Screening crystals that contain sulfur for a chosen band gap

The task: among 13 crystals that contain sulfur, find one with a band gap of 3.14 eV, give or take 0.20 eV. Each candidate is calculated separately with mTASK, using VASP. Before these calculations, the crystal structures had been relaxed with HSE06+D3. For every candidate the mean atomic mass is already known. Here it is:

```
candidate         mean atomic mass (u)
MoS2 (P6_3/mmc)                   53.4
Mo2SeS3 (Pm)                      61.2
P2S3 (P2_1/c)                     31.6
SiS2 (CdI2 type)                  30.7
H2C4SN (P2_1/c)                   12.0
SiSeS (P2/m)                      46.4
SnS2 (P6_3mc)                     60.9
CS2 (rutile)                      25.4
CSO (R3m)                         20.0
H3C4S3N (P2_1/c)                  14.7
H4CSN2 (P2_1/c)                    9.5
H3C4S2NO (P-1)                    13.2
P4Se3S3 (P2_1)                    45.7
```

Among crystals that contain sulfur, a higher mean atomic mass has mostly gone with a smaller band gap in earlier results, which tells us where to look.

1. First up is SnS2, with a result of 2.53 eV.
2. This is too low, so a crystal with a lower mean atomic mass is chosen next: MoS2, with a mean atomic mass of 53.4 u. It gives 1.41 eV.
3. This time the rule of thumb failed: MoS2 took us further from the target. The mean atomic mass alone does not decide the outcome. Being below the target, the result points to a lower mean atomic mass. For P2S3 (mean atomic mass 31.6 u), the calculation gave 3.49 eV.
4. That's above the target. Next is P4Se3S3, whose mean atomic mass is higher at 45.7 u, and it gives 3.22 eV.

So P4Se3S3 is our answer, with 3.22 eV. We reached it in four runs.